The aim is to find, among 9 crystals with the rock-salt structure, a crystal with a shear modulus of 127.55 GPa, accepted within 5.00 GPa. Each candidate is calculated separately with SevenNet-l3i5, using SevenNet.

The table below lists the mean nearest-neighbour distance of each candidate, taken from earlier calculations.

```
candidate,mean nearest-neighbour distance (Å)
LuN,2.377
InAs,2.879
ZrC,2.362
LaN,2.654
SiC,2.026
LaS,2.940
ZrSi,2.709
SnTe,3.206
LaSe,3.052
```

Among crystals with the rock-salt structure, a larger mean nearest-neighbour distance has mostly gone with a lower shear modulus in earlier results. This trend guides the choice of candidates.

1. Starting with InAs, the calculated shear modulus is 21.51 GPa.
2. Because the value is too low, the search turns to ZrC, which has a smaller mean nearest-neighbour distance (2.362 Å). The calculation gives 149.82 GPa.
3. By a straight line through the two latest results, the target lies near a mean nearest-neighbour distance of 2.452 Å. So next is LuN, at 2.377 Å: 126.80 GPa.

With this result inside the tolerance, the crystal is identified, and the workflow stops after three runs.